Selecting a crystal by volume per atom from crystals of space group I4mm

I searched 12 crystals of space group I4mm for a volume per atom of 23.44 Å³ within 0.40 Å³. The volume per atom of each candidate was computed individually with LDA in CP2K 2026.2. The candidates and their known mean atomic masses are as follows.

```
candidate  mean atomic mass (u)
MoSiGe                     65.6
SnP                        74.8
ZrSnPb2O6                  72.0
GaMoAs                     80.2
Sn3PbO4                    78.4
CaFe2AsP                   51.5
SnAs                       96.8
MgSnPb3S5                  92.5
LaScZnO4                   44.7
YScInN3                    48.5
ZrTiGe2O6                  38.0
ZnSnO2                     54.0
```

Among crystals of space group I4mm, a higher mean atomic mass has mostly gone with a larger volume per atom in earlier results. This guided the choice of candidates.

1. A first calculation for ZnSnO2 gave 15.43 Å³.
2. With the result too low, a higher mean atomic mass was called for, and MgSnPb3S5 (92.5 u) came next, giving 23.14 Å³.

This crystal is the one that was sought, and the search ended after two runs.